The band gap of BeCl2 (Ibam) depends on the biaxial strain in the (001) plane. Runs with r2SCAN+D3(BJ) in the unnamed code are used to find where it comes to 7.228 eV, within 0.008 eV. Runs can only be done at 0, +1.2, +2.4 and +3.6 %. Nothing in between is available.

At 0 %, the first calculation yields 7.064 eV. Run 1 was at an end of the available range. The value was too low. The search continues on the one remaining side. Setting +1.2 % gives 7.131 eV. From a linear estimate through the last two points, the target lies near +2.9 %. The closest available setting, +2.4 %, yields 7.192 eV. A straight line through the last two runs reaches the target at about +3.1 %. The nearest available setting is +3.6 %, which gives 7.227 eV. That is close enough to the target of 7.228 eV, so the search stops here after four runs.